I wanted to find the share of Sb replaced by As at which AlSb (zinc blende) had a lattice parameter a of 5.698 Å, to within 0.030 Å, and ran PET-MAD-S 1.6 calculations in UPET 0.3.1 to find it. Runs were possible at 0, 25, 50, 75 and 100 % and at no other settings.

The first run, at 25 %, gave 6.059 Å. Too high, and one point was not enough to know the direction. A second run at 0 % gave 6.185 Å.

The last two runs, joined by a straight line, pointed to about 97 %. The closest setting I could use was 100 %, and it gave 5.682 Å. The result was within the tolerance, which ended the search after three runs.